The aim is to find the share of N replaced by As giving BN (zinc blende) a mean nearest-neighbour distance of 1.8486 Å, accurate to 0.0200 Å. Each run is a PBEsol calculation in Quantum ESPRESSO 7.5. Any answer must be taken from the settings that can actually be run, which are 0, 25, 50, 75 and 100 %.

We start at 100 %, which gives 2.0700 Å.

The first run used the setting at one end of the range, and its value came out too high. That leaves only the settings on one side, so 75 % is tried next. It gives 1.8354 Å.

The result lies within the tolerance, which ends the search after two runs.

If we interpolate between the runs, exactly 1.8486 Å corresponds to about 76.4 %.